## Finding the strain along [001] under uniaxial stress that gives Na5LiSe6 (P-62m) a chosen volume per atom

At which strain along [001] under uniaxial stress does the volume per atom of Na5LiSe6 (P-62m) reach 24.47 Å³, within 0.02 Å³? This section answers the question with PBEsol calculations in GPAW 26.7.0. Keep in mind that the settings are fixed in advance. Only -1.6, -0.8, 0, +0.8 and +1.6 % can be used.

At +0.8 %, the first run gives a value of 24.41 Å³. At this point the value is too low. It is known that stretching a crystal usually gives it more volume, so the search moves to +1.6 %. The result there is 24.51 Å³. Neither +0.8 % nor +1.6 % gives a result within the tolerance, although 24.47 Å³ lies between their results and no setting exists between them. Of the two, +1.6 % is closer, with 24.51 Å³. If we draw a straight line between the two results, it meets the target at about +1.28 %.